Among 13 crystals of space group R3, we look for one with an elastic constant C44 of 64 GPa, to within 3 GPa. Each candidate is calculated in turn, with PBE in the unnamed plane-wave code.

We start from known values. Earlier calculations give the following formation energies:

| candidate | formation energy (eV/atom) |
|---|---|
| Y2Sc3GaN6 | -1.3986 |
| Al3InO6 | -2.5631 |
| ZnCdGeSnO6 | -1.4448 |
| Ga7Sb3As4 | -0.2495 |
| Ge3Sn3P8 | 0.1946 |
| LaGaBi2O6 | -1.8122 |
| Zn2SiSnO6 | -1.7590 |
| MgGeSn2O6 | -1.6289 |
| AlGa5As6 | -0.3629 |
| Mg2SiSnO6 | -2.3351 |
| LuSc2AlO6 | -3.3061 |
| Sc2AlBiO6 | -2.6932 |
| Li2TaAsO6 | -2.0659 |

Earlier results for crystals of space group R3 show that those with a higher formation energy mostly have a lower elastic constant C44. We use this to guide the choice.

The first candidate is Zn2SiSnO6, and its elastic constant C44 comes out as 11 GPa.

That is too low, so next we take a crystal with a lower formation energy: LuSc2AlO6, whose formation energy is -3.3061 eV/atom. It gives 83 GPa.

A straight line through the last two results puts the target at a formation energy of about -2.8978 eV/atom. Of those left, Sc2AlBiO6 comes nearest (-2.6932 eV/atom), and it gives 65 GPa.

That matches 64 GPa within the tolerance, so this crystal is our answer.